**Adjusting strain along [010] under uniaxial stress to reach a target mean nearest-neighbour distance in Ti2NbVO8 (Cmm2)**

This entry records a search for the strain along [010] under uniaxial stress at which Ti2NbVO8 (Cmm2) has a mean nearest-neighbour distance of 1.9208 Å, to within 0.0006 Å. All runs use MACE-MPA-0 in MACE. It should be recorded that runs were possible at 0, +1.2, +2.4 and +3.6 % and at no other settings.

The first run, at 0 %, gave 1.9340 Å. Because the first run was made at the extreme setting and its result was too high, the search can proceed in one direction only. The run at +1.2 % followed and gave 1.9310 Å. The last step went in the right direction but not far enough. The next run, at +2.4 %, gave 1.9259 Å. The last two results, joined by a straight line, indicate roughly +3.6 %. At +3.6 %, the closest setting, the result was 1.9211 Å. This result falls within the accepted tolerance around the target of 1.9208 Å. No further setting was tested.